Searching crystals of two elements for a given Debye temperature

The task is to find, among 14 crystals of two elements, one with a Debye temperature of 987.9 K ± 30.0 K. The candidates are calculated one after another with PET-OMAD-S in UPET.

The search is guided by the mean atomic mass, which is known for all candidates:

```
candidate    structure  mean atomic mass (u)
SnC7             P-43m                 25.35
SiC              P-6m2                 20.05
ZrNb2             Fmmm                 92.35
YGe               Cmcm                 80.77
NbPd3           I4/mmm                103.04
TaNb         CsCl type                136.93
Mg3Sb       Cu3Au type                 48.67
WP              I4_1md                107.41
AlP        zinc blende                 28.98
TeSe5               C2                 87.08
Si5Pb             P2/m                 57.94
Ga2Ru             Fddd                 80.17
SrAl4           I4/mmm                 39.11
ZrHg3       Cu3Au type                173.25
```

For crystals of two elements, earlier results suggest that a higher mean atomic mass usually comes with a lower Debye temperature, so the choice follows that trend. The calculation for TeSe5, the first candidate, gives a Debye temperature of 225.7 K. A candidate with a lower mean atomic mass should bring the value up. The next one is SnC7, whose mean atomic mass is 25.35 u, and it gives 990.2 K. Since this value is within the tolerance of the target, the crystal is the one sought, found after two runs.